# Screening crystals of space group P-43m for a given band gap

The question here is which of 11 crystals of space group P-43m has a band gap of 1.624 eV, within 0.070 eV. The band gap was calculated with WC in Elk, for one candidate at a time. Before these calculations, the structures were relaxed with a different method, r2SCAN.

For all candidates, the mean atomic mass is already known. The values are given in the following table.

```
candidate  mean atomic mass (u)
Cd4SeS3                      78
Be4SeS3                      26
Cd4Se3S                      90
AlIn3P4                      62
Ge5C3                        50
Zn4SeS3                      55
Al3GaP4                      34
Zn3CdS4                      55
In4SbP3                      84
AlGa3P4                      45
In4SbAs3                    101
```

For crystals of space group P-43m, earlier results indicate that the band gap is mostly smaller where the mean atomic mass is higher. The choice of candidates follows this trend.

1. The first candidate is Cd4Se3S, whose band gap comes out as 0.494 eV.
2. Too low a value calls for a lower mean atomic mass. The next candidate is Zn4SeS3, at 55 u, and it gives 1.690 eV.

With this result, the crystal is identified after two runs.